To find which of 11 crystals that contain magnesium reaches a Young's modulus of 74.43 GPa to within 4.00 GPa, candidates were calculated in turn using LDA as implemented in SIESTA. For each candidate, the volume per atom had already been calculated. These values are as follows.

<table>
<tr><th>candidate</th><th>volume per atom (Å³)</th></tr>
<tr><td>Mg4AsBr4Cl (P-6)</td><td>26.34</td></tr>
<tr><td>Mg3CdTe4 (P-43m)</td><td>32.96</td></tr>
<tr><td>MgSe (rock salt)</td><td>20.00</td></tr>
<tr><td>MgHgS2 (R3m)</td><td>23.52</td></tr>
<tr><td>CaMgSe2 (P4/mmm)</td><td>22.39</td></tr>
<tr><td>Mg3AsP (Pmm2)</td><td>22.61</td></tr>
<tr><td>RbMgF3 (cubic perovskite)</td><td>12.62</td></tr>
<tr><td>Mg3CdTe3Se (Pmm2)</td><td>31.26</td></tr>
<tr><td>MgCl2 (CdI2 type)</td><td>20.96</td></tr>
<tr><td>Mg3CuO4 (Pm-3m)</td><td>9.04</td></tr>
<tr><td>Mg2BrCl3 (P3m1)</td><td>21.93</td></tr>
</table>

Earlier results for crystals that contain magnesium show that those with a larger volume per atom mostly have a lower Young's modulus, and this trend guided the choice.

Starting with CaMgSe2, the calculation gives a Young's modulus of 96.04 GPa.

Too high a value calls for a larger volume per atom, so MgHgS2, with 23.52 Å³, follows and gives 41.73 GPa.

Too low a value calls for a smaller volume per atom, so Mg3AsP, with 22.61 Å³, follows and gives 73.55 GPa.

This crystal is therefore the one that was sought, and the search ended there.